Which shear strain between [11-20] and [1-100] gives NiCO3 (R-3c) a band gap of 5.23 eV, within 0.01 eV? Runs with mBJ in VASP settle this. The geometries used here come from relaxations with PBEsol. Restrict the search to 0, +1.5, +3 and +4.5 %, since these are the only settings at which runs can be carried out.

Starting at +4.5 %, the calculation gives 5.14 eV. Since the first run was already at an end of the range and came out too low, all remaining settings lie on one side. +1.5 % is next and gives 5.20 eV. A straight line through the last two runs reaches the target at about 0.0 %. The nearest available setting is 0 %, which gives 5.23 eV. This is within the tolerance of the target, so the search ends here.